**Search among tellurium-doped crystals for a crystal with a set substitution energy**

The question addressed is which of 8 tellurium-doped crystals has a substitution energy of 5.7 eV, within 0.3 eV. The substitution energy is calculated one candidate at a time with HSE06 in VASP 6.6.1.

The following table lists the distance to the site's neighbours of the candidates, taken from earlier calculations.

| candidate | crystal structure | defect | mean distance to neighbours (Å) |
|---|---|---|---|
| SiC | P3m1 | Te-doped, cell of 40 atoms | 2.11 |
| WO3 | P4/ncc | Te-doped, cell of 32 atoms | 1.88 |
| SnO2 | Pa-3 | Te-doped, cell of 24 atoms | 2.16 |
| Mg2Si2AsP3 | C2 | Te-doped, cell of 64 atoms | 2.71 |
| ScZrAgSe4 | Imma | Te-doped, cell of 56 atoms | 2.84 |
| Zn2Si2As3P | C2 | Te-doped, cell of 32 atoms | 2.63 |
| Mo3Se4 | R-3 | Te-doped, cell of 28 atoms | 2.72 |
| CaF2 | fluorite | Te-doped, cell of 24 atoms | 2.54 |

Among tellurium-doped crystals, a larger distance to the site's neighbours has mostly been found together with a lower substitution energy in earlier results. The choice of the next candidate is guided by this. A first calculation was made for Te-doped ScZrAgSe4, giving 0.9 eV. Since the result was too low, Te-doped SnO2 was chosen next for its smaller distance to the site's neighbours of 2.16 Å. A value of 3.2 eV was obtained. To bring the result up, a candidate with a smaller distance to the site's neighbours is needed. The next calculation is for Te-doped WO3, with a distance to the site's neighbours of 1.88 Å, and gives 5.8 eV. With this result, the crystal sought is identified, and the search is stopped.